## Pressure required for a target maximum zone-centre phonon frequency without LO shift in CsF (rock salt)

To find at which pressure the maximum zone-centre phonon frequency without LO shift of CsF (rock salt) comes to 148.80 cm⁻¹, within 2.00 cm⁻¹, we ran calculations with PBEsol in VASP 6.6.1. Calculations can be run only at the following settings: 0, 1, 2 and 3 GPa.

Starting at 0 GPa, the calculation gives 119.02 cm⁻¹. The starting setting sat at the edge of what is available, and the value it produced is too low. That leaves only settings on one side. Running 1 GPa next gives 132.05 cm⁻¹. A straight line through the last two runs reaches the target at about 2.3 GPa. The nearest available setting is 2 GPa, which gives 143.16 cm⁻¹. Going the same way, further than before, the run at 3 GPa gives 152.81 cm⁻¹. Since 2 GPa and 3 GPa are adjacent settings and their results enclose 148.80 cm⁻¹ without meeting the tolerance, no setting satisfies the search. The nearest result, 152.81 cm⁻¹, belongs to 3 GPa. Linear interpolation between the two results suggests about 2.6 GPa for 148.80 cm⁻¹.